## Target maximum zone-centre phonon frequency without LO shift for RbYS2 (R-3m): a search over pressure

Here the pressure is varied until the calculated maximum zone-centre phonon frequency without LO shift of RbYS2 (R-3m) lies within 0.60 cm⁻¹ of 279.96 cm⁻¹. All runs use PBEsol in VASP 6.6.1. No runs can be made between the listed settings, which are 0, 0.5, 1 and 2 GPa.

The initial run is made at 0 GPa and returns 268.60 cm⁻¹. With the starting setting at the edge of what is available and its result below the target, the search can only proceed in one direction. It moves to 1 GPa, where the calculation returns 274.15 cm⁻¹. A linear estimate based on the last two runs gives about 2.05 GPa, and the run at the nearest available setting, 2 GPa, results in 279.82 cm⁻¹. With this, the target of 279.96 cm⁻¹ is met within the tolerance, and no further runs are needed.